## The strain along [110] under uniaxial stress at which NaF (rock salt) reaches the wanted uniaxial stress

For NaF (rock salt), we want a uniaxial stress of 1.079 GPa (within 0.100 GPa) and ask which strain along [110] under uniaxial stress gives it. Calculations with PBE in ABINIT were used to find out. Only the settings -2, -1, +1 and +2 % were possible for the runs.

The run at -2 % comes out at -1.450 GPa. Since more stretching needs more tensile stress and our value was too low, it made sense to try -1 % next. That run gave -0.715 GPa. Following a straight line through the two latest points, the target should be at roughly +1.4 %. At +1 %, the closest setting available, we get 0.699 GPa. A straight line through the last two runs reaches the target at about +1.5 %. The nearest setting we can use is +2 %, and it gives 1.386 GPa. Neither +1 % nor +2 % gets within the tolerance of the target, even though 1.079 GPa lies between their results and no setting lies between them. The best we have is +2 % at 1.386 GPa. Interpolating linearly gives an estimate of about +1.6 %.

For reference, the following table collects every run described above in the order they were done.

```
strain (%)  uniaxial stress (GPa)
-2                         -1.450
-1                         -0.715
1                           0.699
2                           1.386
```